For Al5CuPt2 (Pm), we look for the biaxial strain in the (010) plane at which the volume per atom comes to 14.577 Å³ within 0.003 Å³. All runs use r2SCAN and are done in VASP 6.6.1. Runs can be done at -1.5, 0, +1.5 and +3 %, but not at any setting in between or beyond.

At 0 %, the first result is 14.586 Å³.

Physics helps here: stretching a crystal usually gives it more volume. As the current value is too high, we move to -1.5 %. The result is 14.579 Å³. That falls close enough to 14.577 Å³, and the search is done.